Target: a mean nearest-neighbour distance of 2.475 Å, within 0.030 Å. Candidates: 11 crystals of three elements. Method: r2SCAN in GPAW 26.7.0, one calculation at a time.

Candidates and their known mean atomic mass:

| candidate | mean atomic mass (u) |
|---|---|
| MgNi4S6 (R-3) | 41 |
| MnCo2Sn (Heusler) | 73 |
| B2AsP (P-4m2) | 32 |
| Ga3In2As5 (Imm2) | 81 |
| ZnPbTe2 (R-3m) | 132 |
| CaWO4 (I4_1/a) | 48 |
| ScAl3N4 (P3m1) | 23 |
| Al2CdS4 (I-4) | 42 |
| SiGe4Sn (I-4m2) | 73 |
| LiIr2Sn (Heusler) | 128 |
| Ge3Sn2Pb3 (P3m1) | 135 |

In crystals of three elements, the mean nearest-neighbour distance is mostly larger where the mean atomic mass is higher. Earlier results show this, and we use it to choose.

For B2AsP, the first candidate, the calculation gives 2.002 Å. The value falls short. The choice moves to a higher mean atomic mass: Ga3In2As5, at 81 u. It gives 2.495 Å. The tolerance is met, so this is the crystal we wanted.